The aim is to find the biaxial strain in the (001) plane at which the density of Ti2WMoSi4 (Pm) comes to 6.72 g/cm³, within 0.01 g/cm³. Calculations with PBE in VASP are used for this. The available settings are limited to 0, +1, +2 and +3 %, and no runs can be made at other values.

A first run is made at 0 %. It gives 6.94 g/cm³. It is known that stretching a crystal usually lowers its density. With the current value too high, this points to +1 % as the next setting, which gives 6.87 g/cm³. From a straight line through the last two points, about +3.1 % is expected to meet the target. The nearest setting is +3 %, and it gives 6.72 g/cm³. Since this is within the tolerance, the search is closed, having taken three runs in total.